To find the biaxial strain in the (0001) plane that brings the volume per atom of WS2 (P6_3/mmc) to 17.937 Å³ (within 0.040 Å³), I ran a series of CHGNet 0.3.0+D3(BJ) calculations with the chgnet package. You can't pick an arbitrary value here. Runs are possible only at -2, -1, 0, +1 and +2 %.

The first run, at 0 %, gives 17.760 Å³. At this point the result is too low. The physics helps here: stretching a crystal usually gives it more volume. So +2 % is the sensible next step, and it returns 18.144 Å³. Fitting a straight line to the last two runs suggests +0.9 %. The closest setting on offer is +1 %, and the result is 17.926 Å³. The result is within the tolerance around the target, which ends the search after three runs.